Using GPAW with PBE, we search for the strain along [001] under uniaxial stress that brings the uniaxial stress of AlBP2 (Pm) to -1.1 GPa within 0.2 GPa. The accessible settings are restricted to -1, -0.5, +0.5 and +1 %.

The run at -1 % returns -2.4 GPa.

The result so far is too low. Given that more stretching needs more tensile stress, +0.5 % is run next and yields 1.2 GPa.

The last two results, joined by a straight line, meet the target near -0.46 %. At -0.5 %, the closest available setting, the value is -1.2 GPa.

This is within tolerance of the target, and no further runs are needed.